Finding a given formation energy among crystals that contain niobium

The question is which of 9 crystals that contain niobium has a formation energy of −2.499 eV/atom, within 0.100 eV/atom. The formation energy is calculated with PBEsol in VASP 6.6.1, one candidate at a time.

The candidates are listed below together with their known mean atomic mass.

```
candidate         mean atomic mass (u)
Nb6GaPt (Pm-3)                     103
NbAg (CsCl type)                   100
NbGaO4 (P2_1/c)                     38
NbVIr2O8 (Cmm2)                     55
Nb2W2CN (P4mm)                      97
HfNbP2 (P-3m1)                      83
Ti5NbO10 (Amm2)                     31
TaNbMoP3 (P-6)                      77
Nb3V (Fm-3m)                        82
```

The choice is guided by earlier results for crystals that contain niobium, in which the mean atomic mass and the formation energy mostly rise together. The first candidate is NbVIr2O8, with a calculated formation energy of −1.788 eV/atom. Since the result lies above the target, the next candidate should have a lower mean atomic mass. The crystal NbGaO4, with 38 u, gives −2.254 eV/atom. As the result is too high, the search moves to a lower mean atomic mass and takes Ti5NbO10 (31 u), which comes out at −2.938 eV/atom. After three runs, the closest result remains that of NbGaO4, at −2.254 eV/atom. The search rule and the values obtained so far indicate that the wanted crystal has a mean atomic mass between 31 u and 38 u, and as no untried candidate lies in that range, the search ends without a match.